Finding a crystal with a target maximum zone-centre phonon frequency without LO shift among crystals of three elements

Among 10 crystals of three elements, which has a maximum zone-centre phonon frequency without LO shift of 380.88 cm⁻¹, within 20.00 cm⁻¹? To find out, we calculated the maximum zone-centre phonon frequency without LO shift of one candidate at a time with PBEsol in the unnamed code.

The following table lists the bulk modulus of each candidate, taken from earlier calculations.

```
candidate	bulk modulus (GPa)
Mg3ZnO4 (Pm-3m)	165
NbAl2Ir (P4/mmm)	192
CuSnSb (Pmn2_1)	75
Sc4InN5 (Immm)	206
HfVB2 (P4/mmm)	199
TiAl5Ir (P4/mmm)	126
In3BN4 (P-43m)	173
Al2SbP (R3m)	66
TiCu2Ag (I-4m2)	147
ThHf2O6 (C2/m)	144
```

Earlier results for crystals of three elements show that those with a higher bulk modulus mostly have a higher maximum zone-centre phonon frequency without LO shift. We use this to guide the choice of candidates.

The search begins with HfVB2. Its maximum zone-centre phonon frequency without LO shift is 729.94 cm⁻¹. Since the result is too high, we moved to a lower bulk modulus and calculated TiAl5Ir (126 GPa), obtaining 367.77 cm⁻¹. This crystal satisfies the target of 380.88 cm⁻¹, which ends the search.